**Searching films with (010) faces for a chosen electron affinity**

Our task is to find a crystal. It should have an electron affinity of 1.290 eV, within 0.200 eV. The candidates are 17 films with (010) faces, and we calculate them one by one with PBE in CP2K. Before these calculations, the structures were relaxed. The method used for that step was r2SCAN.

For each candidate, the band gap has been calculated before. These values are collected below.

| candidate | crystal structure | film | band gap (eV) |
|---|---|---|---|
| Y2O3(010) | Pccn | 6.1 Å | 2.70 |
| ScInN2(010) | Pmmn | 4.6 Å | 1.25 |
| NaHO(010) | P2_1/m | 10.1 Å | 2.64 |
| Ga2InAs3(010) | Cmc2_1 | 7.1 Å | 1.09 |
| NbVO5(010) | Cm | 5.5 Å | 1.83 |
| ZrHfO4(010) | Pmmn | 5.3 Å | 2.52 |
| TiGeO4(010) | Cmmm | 9.8 Å | 0.76 |
| Al4GaAs5(010) | Cm | 6.0 Å | 0.39 |
| ScAlIn2N4(010) | Cm | 3.4 Å | 1.76 |
| La3LuO6(010) | Cm | 7.7 Å | 2.78 |
| Sr3P4(010) | Fdd2 | 8.6 Å | 1.04 |
| NbAlO4(010) | Pbcn | 16.9 Å | 2.64 |
| YGaIn2N4(010) | Cm | 8.9 Å | 0.66 |
| MgCd2S3(010) | Imm2 | 18.4 Å | 1.91 |
| YScInN3(010) | Imm2 | 9.5 Å | 1.25 |
| Au2O3(010) | Fdd2 | 6.4 Å | 0.20 |
| Li3Al2GaO6(010) | C2/m | 12.8 Å | 3.51 |

Earlier results for films with (010) faces show a trend. Those with a larger band gap mostly have a smaller electron affinity. We use this to guide our choice.

The search starts at Al4GaAs5(010). There the electron affinity is 4.997 eV.

The value lies above the target. The next candidate should have a larger band gap. NaHO(010) has 2.64 eV, and it gives 1.363 eV.

This crystal is the one we wanted. The search ends after two runs.